### Matching a prescribed mean nearest-neighbour distance within a set of crystals of three elements

I want to find, among 14 crystals of three elements, one with a mean nearest-neighbour distance of 1.8144 Å, within 0.0300 Å. I compute the candidates one after another with PET-OMAD-S+D3(BJ) in UPET. For every candidate I already have the mean atomic mass:

| candidate | mean atomic mass (u) |
|---|---|
| Mg2SeS (F-43m) | 40 |
| CuScO2 (R-3m) | 35 |
| WTeS (Cm) | 114 |
| AlCuTe2 (I-42d) | 86 |
| Zn2BrN (P3m1) | 56 |
| Al2InSb3 (P3m1) | 89 |
| Cu2BrCl (P-4m2) | 61 |
| MoTeS (P-3m1) | 85 |
| LiAsF6 (R-3) | 24 |
| Zr3HfO8 (P4/mmm) | 48 |
| Mg2SiSe4 (spinel) | 56 |
| MgTiO3 (R-3) | 24 |
| ZnGeN2 (P2_1/c) | 42 |
| Li3ClO (Pm-3m) | 14 |

Guide for the search: among crystals of three elements, earlier results show that a higher mean atomic mass mostly comes with a larger mean nearest-neighbour distance.

For the first candidate, Zn2BrN, the result is 2.0617 Å. Since the result exceeds the target, I choose CuScO2, with a lower mean atomic mass of 35 u. It yields 1.8768 Å. Too high. The next candidate has a lower mean atomic mass: LiAsF6 (24 u). The result is 1.8094 Å. The result is close enough to 1.8144 Å, so this crystal is my answer.